Determination of the share of Cd replaced by Zn that gives BaCd (CsCl type) the required mean nearest-neighbour distance

This section describes a search for the share of Cd replaced by Zn that brings the mean nearest-neighbour distance of BaCd (CsCl type) to 3.5966 Å, within 0.0070 Å. All runs use PET-OMAD-S in UPET. Calculations are available only at the following settings: 0, 33.3, 66.7 and 100 %.

The search begins at 100 %, where the result is 3.4607 Å. At the extreme setting used first, the computed value is too low. The remaining settings lie on a single side, and 66.7 % is taken next. It gives 3.4854 Å. The change was in the correct direction but insufficient. Continuing to 0 % gives 3.5953 Å. This result is within the tolerance, and the search ends after three runs.